**Selecting among crystals that contain yttrium by linear thermal expansion coefficient at 300 K**

There are 11 crystals that contain yttrium to choose from. The aim is a linear thermal expansion coefficient at 300 K of 11.0 ×10⁻⁶/K, within 0.2 ×10⁻⁶/K. Candidates are calculated one after the other with PBEsol in VASP 6.6.1.

The Debye temperature of every candidate is known from earlier calculations. It is shown below.

| candidate | elastic Debye temperature (K) |
|---|---|
| Y2AgAu (Heusler) | 227 |
| YCu5 (P6/mmm) | 349 |
| Y2O3 (P-3m1) | 426 |
| Lu3YPt4Sb4 (P-43m) | 254 |
| YTaO4 (P2/c) | 452 |
| K3La2YTe6 (C2/m) | 184 |
| YPt3 (Cu3Au type) | 298 |
| Y3ScS4 (Pm-3m) | 399 |
| YScInN3 (P3m1) | 580 |
| YRh3B (Pm-3m) | 438 |
| YScNi2Bi2 (P-4m2) | 303 |

For crystals that contain yttrium, earlier results link Debye temperature and linear thermal expansion coefficient at 300 K. When the Debye temperature is higher, the linear thermal expansion coefficient at 300 K is mostly smaller. This guides the search.

The search begins with YRh3B, which gives 7.5 ×10⁻⁶/K. This result is too low. A crystal with a lower Debye temperature is tried next. That is YScNi2Bi2, with a Debye temperature of 303 K. It gives 11.3 ×10⁻⁶/K. The value is too high. We therefore choose a crystal with a higher Debye temperature. That crystal is YCu5, with 349 K. It gives 13.1 ×10⁻⁶/K. Against the rule of thumb, YCu5 moved the value away from the target. The Debye temperature is therefore not the only thing that matters. The search proceeds. Since the result is too high, the next candidate has a higher Debye temperature. It is Y2O3, whose Debye temperature is 426 K. The calculation gives 10.9 ×10⁻⁶/K. This is within the tolerance of the target. This crystal is the one we were looking for.